The question is which of 8 crystals of space group I4/mmm that contain oxygen has a shear modulus of 45.5 GPa, within 2.0 GPa. The shear modulus is calculated with PBE in SIESTA 5.4.2, one candidate at a time. The volume per atom of each candidate is known from earlier calculations. The values are listed below.

```
candidate,volume per atom (Å³)
KNa5Au2O2,21.174
CaSc2CO2,15.246
MgZn2CdO4,11.041
BaO2,17.249
Sr4As2O,28.093
K5NaAu2O2,27.802
Sr4Sb2O,31.114
Mg3Cu2O5,9.722
```

For crystals of space group I4/mmm that contain oxygen, earlier results link the volume per atom to the shear modulus. A larger volume per atom mostly means a lower shear modulus. Candidates are chosen accordingly. Run 1: KNa5Au2O2. Result: 21.8 GPa. Since the value is too low, CaSc2CO2 follows. Its volume per atom of 15.246 Å³ is smaller. The calculation gives 45.0 GPa. This crystal is the one sought. The search ends after two runs.